Which value of the biaxial strain in the (0001) plane gives Si7SnC8 (P3m1) the wanted strain normal to the plane

This section finds the biaxial strain in the (0001) plane that gives Si7SnC8 (P3m1) a strain normal to the plane of 0.6 %, within 0.1 %. All runs used GFN1-xTB as implemented in tblite 0.8.0. Only -1.6, -0.8, +0.8 and +1.6 % are available as settings for the runs.

We started at +0.8 %. This gives -0.3 %. The current result is too low. Because a crystal that is stretched in a plane usually gets thinner across it, the search moved to -0.8 %, which gave 0.3 %.

A straight line through the last two runs points to about -1.60 %. The run at -1.6 %, the nearest setting, gives 0.6 %. This lies within the tolerance, which ends the search after three runs.